Screening crystals of space group Fm-3m that contain oxygen for a target formation energy

The aim is to find, among 10 crystals of space group Fm-3m that contain oxygen, one with a formation energy of −3.412 eV/atom within 0.060 eV/atom. Candidates are calculated one by one using WC in GPAW. Earlier calculations give the following values of volume per atom for the candidates.

```
candidate,volume per atom (Å³)
BaSrTi2O6,12.26
Ba2ZnWO6,13.27
Ba2TaSnO6,14.85
BaGe2PbO6,11.72
Ba2CoWO6,13.01
BaSrZr2O6,14.32
SrGe2PbO6,11.24
Ca2CoWO6,11.67
Ba2ZrSnO6,14.29
BaSrHf2O6,14.21
```

In earlier results for crystals of space group Fm-3m that contain oxygen, crystals whose volume per atom is larger mostly have a formation energy that is lower. This trend steers the search.

First, Ba2ZnWO6 is calculated, giving −2.523 eV/atom. As the value exceeds the target, a crystal with a larger volume per atom is chosen next. This is BaSrZr2O6, at 14.32 Å³, and the result is −3.368 eV/atom. The value is close enough to −3.412 eV/atom, so this is the crystal required.